Notes on biaxial strain in the (001) plane and the target band gap of FeC5O5 (C2/c)

Question: at which biaxial strain in the (001) plane does the band gap of FeC5O5 (C2/c) reach 6.399 eV, within 0.004 eV? Calculations with G0W0@r2SCAN in VASP 6.6.1 are used to find out. The crystal structures were relaxed beforehand with HSE06+D3. The available settings are -2, -1, 0, +1 and +2 %, and no others can be run.

First run at +1 %: 6.376 eV. Since the value is too low and the trend is unknown, a test run follows at +2 %: 6.400 eV.

Target reached, and the search ends after two runs. Exactly 6.399 eV lies at about +1.96 % by interpolation between runs.